### Finding the biaxial strain in the (0001) plane that gives SiC (wurtzite) a chosen minimum direct gap

For SiC (wurtzite), the minimum direct gap depends on the biaxial strain in the (0001) plane. The search seeks a minimum direct gap of 3.77 eV, within 0.01 eV. The calculations use ABINIT with PBE. Calculations are available only at -0.75, 0, +0.75 and +1.5 %.

The search starts at 0 %. This gives 3.96 eV. The value is above the target. The direction is not yet known, so a second run follows at -0.75 %. The result is 4.06 eV. A straight line through the last two runs reaches the target at about +1.43 %. The nearest available setting is +1.5 %. It gives 3.77 eV. The value is within the tolerance of the target, so the search stopped.

Each run described above is listed below. The rows follow the order of the runs.

```
strain (%)  minimum direct gap (eV)
0                              3.96
-0.75                          4.06
1.5                            3.77
```